Crystals of space group P2_1/m: crystal with a given mean nearest-neighbour distance

We seek, among 12 crystals of space group P2_1/m, one whose mean nearest-neighbour distance is 2.0032 Å within 0.0300 Å, calculating the mean nearest-neighbour distance of one candidate at a time with PBE in VASP. The table gives the known mean atomic mass of each candidate.

| candidate | mean atomic mass (u) |
|---|---|
| LaAsTe3 | 119.3 |
| Ti2TaNbMo4 | 94.2 |
| Zr2HfN3 | 67.2 |
| RbGeI3 | 107.8 |
| ZrHfSi2 | 81.5 |
| ZrHfNbN3 | 67.4 |
| NiMoSiGe | 63.8 |
| Y2TiMnO6 | 37.7 |
| BaCSNCl | 46.2 |
| Y2TiCuO6 | 38.5 |
| CoCuAg | 76.8 |
| Pt2SiGe | 122.7 |

Among crystals of space group P2_1/m, a higher mean atomic mass has mostly gone with a larger mean nearest-neighbour distance in earlier results. The choice of candidate follows this trend.

First, LaAsTe3. Result: 2.7688 Å.

The result exceeds the target. Next: BaCSNCl, whose mean atomic mass is lower (46.2 u). Result: 2.0106 Å.

The target is 2.0032 Å, and this crystal meets it. Total: two runs.